# Finding the thickness of a film with (110) faces at which CdSe (zinc blende) reaches a target electron affinity

We wanted to find the thickness of a film with (110) faces at which the electron affinity of CdSe (zinc blende) came to 4.714 eV, within 0.030 eV, and answered this with LDA calculations in Quantum ESPRESSO. We took the crystal structures as previously relaxed with r2SCAN. Only 4.4, 6.6, 8.8 and 11 Å were open to calculation, so the answer had to be chosen from among these values.

A first run was made at 6.6 Å. It gave 4.527 eV. Too low, but one run alone did not reveal which way to move. A run at 8.8 Å followed and gave 4.702 eV. This was within the tolerance of the target, and the search ended after two runs.